This search runs through 10 films that contain antimony, one LDA calculation in the unnamed plane-wave code at a time, until a minimum direct gap of 0.273 eV, within 0.040 eV, turns up. Earlier calculations already give the mean nearest-neighbour distance of each candidate, listed below.

| candidate | crystal structure | film | mean nearest-neighbour distance (Å) |
|---|---|---|---|
| Ga2SbAs(11-20) | – | 8 Å, As at the surface | 2.46 |
| Li3Sb(11-20) | P6_3/mmc | 6.8 Å | 2.61 |
| In3Sb2P(110) | – | 14 Å, P at the surface | 2.67 |
| Al2InBSb4(11-20) | R3m | 4.2 Å | 2.46 |
| K3Sb(110) | Fm-3m | 8.7 Å | 3.38 |
| Ga2SbP(11-20) | – | 8 Å, P at the surface | 2.39 |
| InSb(110) | zinc blende | 13.7 Å | 2.78 |
| GaSb(110) | zinc blende | 4.3 Å | 2.58 |
| GaInSbAs(11-20) | R3m | 8.5 Å | 2.54 |
| In3Sb2As(110) | – | 14 Å, As at the surface | 2.71 |

In earlier results for films that contain antimony, candidates whose mean nearest-neighbour distance is larger mostly have a minimum direct gap that is smaller. This guides which one the search tries. First up is Ga2SbP(11-20), yielding 1.205 eV. That is too high, so we pick a crystal with a larger mean nearest-neighbour distance: InSb(110), with 2.78 Å. It gives 0.499 eV. Too high. We turn to K3Sb(110), whose mean nearest-neighbour distance is larger at 3.38 Å, and obtain 0.290 eV. That matches the target of 0.273 eV, and the search ends after three runs.